The biaxial strain in the (0001) plane at which the density of MgZn2O3 (P3m1) reaches 4.683 g/cm³ within 0.006 g/cm³ is sought. It is determined by rigid-ion Morse calculations with LAMMPS. Results can be obtained at -0.75, 0, +0.75 and +1.5 % and at no intermediate or additional settings.

The calculation at −0.75 % yields 4.803 g/cm³. It is known that stretching a crystal usually lowers its density. With the current value too high, +0.75 % was therefore chosen next, and 4.721 g/cm³ was obtained. A straight line through the last two runs reaches the target at about +1.45 %. The nearest available setting is +1.5 %, which gives 4.681 g/cm³. Since the target is reached within the tolerance, the search is complete.